At which biaxial strain in the plane normal to [001] does the pressure of ScAl3 (Cu3Au type) reach -2.6 GPa, within 0.3 GPa? We answer this with PBEsol calculations in the unnamed code. The available settings are -4.14, +0.56, +2.23 and +2.84 %. Runs at any other setting are not possible.

We begin with +2.84 % and obtain -3.5 GPa. The last run gives a value that is too low. The next setting follows from the fact that stretching a crystal lowers the pressure in it. It is +2.23 %, and it gives -2.8 GPa. The value matches -2.6 GPa within the tolerance, and no further run is needed.